We want the uniaxial stress of SiC (R3m) to be -9.1 GPa, within 0.8 GPa. The question is which strain along [0001] under uniaxial stress gives this. Calculations with PET-OMAD-S+D3(BJ) in UPET answer it. The runs can be done at -1.6, -0.8, +0.8 and +1.6 %. No other settings are possible.

We start at -0.8 %. The result is -4.2 GPa. We have a value that is too high. It is known that more stretching needs more tensile stress. This points to -1.6 % as the next setting. That run gives -8.6 GPa. This is within the tolerance, so the search ends.